We want the pressure that brings the band gap of ScGaIn2N4 (Cm) to 0.849 eV, to within 0.008 eV. Calculations with revTPSS in VASP are used to find it. Calculations are available only at the following settings: 0, 2.5, 5 and 7.5 GPa.

At 7.5 GPa, the first calculation gives 0.948 eV.
The first run used the setting at one end of the available range, and its result was too high. That leaves only the settings on one side, so the workflow moves on to 2.5 GPa, which gives 0.845 eV.
With that, the target is reached within the tolerance and the workflow stops.
If one interpolates between the runs, 0.849 eV itself falls at about 2.69 GPa.